This entry searches 11 crystals that contain aluminium for a formation energy of −0.54 eV/atom within 0.10 eV/atom, calculating one candidate at a time by PBEsol in SIESTA.

Earlier calculations give the following values of volume per atom for the candidates.

```
candidate	structure	volume per atom (Å³)
AlBO3	R-3c	7.948
Al2AsP	P-6m2	17.149
AlGa3AsPN2	Cm	15.822
Al4InP5	R3m	21.680
Al4InSb5	Cm	30.464
Al3Ga3Sb5P	P3m1	27.788
YAl2BiO6	I-42m	10.428
Al4SbAs3	Cm	24.672
TiAl3WSn	Fdd2	19.441
Nb3AlCo8	C2/m	11.956
Al5Ga2	C2/m	16.475
```

The choice is guided by a trend seen earlier for crystals that contain aluminium. Where the volume per atom is larger, the formation energy is mostly higher as well.

A first calculation, for AlBO3, gives a formation energy of −2.92 eV/atom. Too low. I therefore pick Al4SbAs3, whose volume per atom is larger at 24.672 Å³, and obtain −0.35 eV/atom. From the last two results, a straight line points to a volume per atom of about 23.436 Å³. I take Al4InP5, whose volume per atom of 21.680 Å³ is the closest remaining, and get −0.48 eV/atom. So this is the crystal the search was meant to find.